Which of 14 crystals of space group Fmmm had a mean nearest-neighbour distance of 2.610 Å, within 0.007 Å? To find out, we calculated the mean nearest-neighbour distance of one candidate at a time, using PET-OMAD-S in UPET.

We already had the mean atomic mass of all candidates, as shown in the table below.

| candidate | mean atomic mass (u) |
|---|---|
| ZrTi2Zn2Sn2 | 79.3 |
| NaAuPb | 142.4 |
| ZrMoSi | 71.8 |
| AgW2 | 158.5 |
| GaTlTeSe | 120.2 |
| NbW2Si6 | 69.9 |
| LaCu2Si2 | 64.4 |
| In3Ru2Pb | 125.6 |
| AlW2 | 131.6 |
| VW2Si6 | 65.2 |
| NbMo2 | 94.9 |
| TaW2Si6 | 79.7 |
| GaInTeSe | 97.8 |
| TiW2 | 138.5 |

Our choice was guided by earlier results for crystals of space group Fmmm. In those, a higher mean atomic mass had mostly come with a larger mean nearest-neighbour distance.

The first candidate was VW2Si6, and its mean nearest-neighbour distance came out as 2.569 Å. Since the value was too low, the next candidate needed a higher mean atomic mass. We took ZrTi2Zn2Sn2 (79.3 u), which gave 2.714 Å. A straight line through the last two results gave about 69.2 u for the mean atomic mass we needed. The closest candidate still available was NbW2Si6, at 69.9 u, and it gave 2.616 Å. That was close enough, and we had found the crystal we were after.